The task is set for Mg4ZnO5 (I4/m). At which biaxial strain in the (001) plane does its volume per atom come to 9.403 Å³, within 0.030 Å³? Calculations with PBEsol in SIESTA are used to answer this. Runs are possible only at -2, -1, 0, +1 and +2 %.

The first run is made at 0 %. It gives 9.530 Å³. The present value is too high. The side to search is set by a known relation: stretching a crystal usually gives it more volume. Accordingly -2 % is used. It yields 9.272 Å³. A straight line through the last two results points to about -1.0 %. The closest available setting, -1 %, gives 9.398 Å³. With this, the tolerance is met after three runs. No further runs are made.